Search over biaxial strain in the (010) plane for a chosen density of Zr3HfO8 (Pmm2)

Goal: a density of 7.005 g/cm³ for Zr3HfO8 (Pmm2), within 0.006 g/cm³, by adjusting the biaxial strain in the (010) plane. All runs use r2SCAN in the unnamed plane-wave code. The available settings are 0, +0.5, +1 and +1.5 %. I cannot run the calculation at any other value.

My first run is at +0.5 % and gives 7.094 g/cm³.

At this point the result was too high. It is known that stretching a crystal usually lowers its density, so the next run used +1.5 % and gave 7.008 g/cm³. The value is within the tolerance, which completes the search in two runs.